Which of 10 crystals that contain cadmium has a density of 4.0 g/cm³, within 0.1 g/cm³, was determined by calculating the density of the candidates one by one with WC in GPAW 26.7.0. The candidates are listed below together with their known mean atomic mass.

| candidate | mean atomic mass (u) |
|---|---|
| Be3CdS4 (P3m1) | 33.46 |
| GaInCdSe4 (P222) | 87.55 |
| ZnCdHgTe3 (Imm2) | 126.86 |
| KCdSb (P4/nmm) | 91.09 |
| CdPbSe2 (Pmn2_1) | 119.39 |
| Li4ZnCd3As4 (P-43m) | 60.84 |
| CdCu2GeSe4 (I-42m) | 78.50 |
| MgCd2S3 (P3m1) | 57.55 |
| Rb2CdHgF6 (Fm-3m) | 59.79 |
| Na3Cd (Fm-3m) | 45.34 |

Among crystals that contain cadmium, a higher mean atomic mass has been found in earlier results to go mostly with a higher density, and the selection was guided accordingly.

1. The calculation for ZnCdHgTe3, chosen as the first candidate, yielded 6.6 g/cm³.
2. Since the value exceeded the target, CdCu2GeSe4, with a lower mean atomic mass of 78.50 u, was calculated next, yielding 5.7 g/cm³.
3. The result lay above the target. Accordingly, a candidate with a lower mean atomic mass was selected, namely Na3Cd (45.34 u), which gave 2.6 g/cm³.
4. Fitting a straight line to the last two results pointed to a mean atomic mass of about 60.32 u. Next was Li4ZnCd3As4, with 60.84 u, the nearest available. Result: 5.2 g/cm³.
5. According to a linear estimate, the target corresponded to a mean atomic mass of about 53.69 u. The next candidate was MgCd2S3 (57.55 u), which gave 4.0 g/cm³.

This crystal is therefore the one that was sought, and the search was ended.